Our target is a lattice thermal conductivity at 300 K of 72 W/(m K), within 3 W/(m K), among 9 crystals of space group P-4m2. Candidates are calculated one at a time with PET-OMat-S in UPET.

Earlier calculations give the transverse speed of sound for every candidate, as summarised in the following table.

| candidate | transverse speed of sound (km/s) |
|---|---|
| Al2CO | 5.83 |
| Si7Sn | 4.08 |
| Al2SbP | 3.21 |
| Cd2TeSe | 1.62 |
| ScAlGa2N4 | 4.12 |
| Al2AsP | 3.77 |
| ScAl5N6 | 5.43 |
| AlBAs2 | 3.79 |
| SiC3 | 8.59 |

We are guided by earlier results for crystals of space group P-4m2, in which a higher transverse speed of sound mostly came with a higher lattice thermal conductivity at 300 K. Calculating Al2SbP first, we find a lattice thermal conductivity at 300 K of 33 W/(m K). This is too low, so we turn to a crystal with a higher transverse speed of sound: ScAlGa2N4, whose transverse speed of sound is 4.12 km/s. It gives 60 W/(m K). Since the value is too low, the next candidate should have a higher transverse speed of sound. We chose ScAl5N6, with 5.43 km/s, and found 103 W/(m K). Our results, together with the rule that guided the search, narrow the transverse speed of sound of the wanted crystal to a window from 4.12 km/s to 5.43 km/s. No untried candidate lies in that window, so the search ends here after three runs. The closest result was 60 W/(m K) for ScAlGa2N4.